### Determination of the biaxial strain in the (0001) plane at which Ru (hcp) attains a given product of resistivity and mean free path

Calculations with r2SCAN in the unnamed code are used to determine the biaxial strain in the (0001) plane at which the product of resistivity and mean free path of Ru (hcp) equals 4.730 ×10⁻¹⁶ Ω m², within 0.020 ×10⁻¹⁶ Ω m². It is assumed that runs are possible at 0, +1, +2 and +3 % and at no other settings.

A starting value of 4.765 ×10⁻¹⁶ Ω m² is obtained at +2 %.

As the result lies too high and one run gives no direction, a second calculation is carried out at +1 %. It yields 4.668 ×10⁻¹⁶ Ω m². Between +1 % and +2 %, which are neighbours among the available settings, the result passes through 4.730 ×10⁻¹⁶ Ω m². Neither value is within the tolerance, however. The setting +2 % comes closest, giving 4.765 ×10⁻¹⁶ Ω m². If a straight line is drawn between the two results, the target is met at about +1.6 %.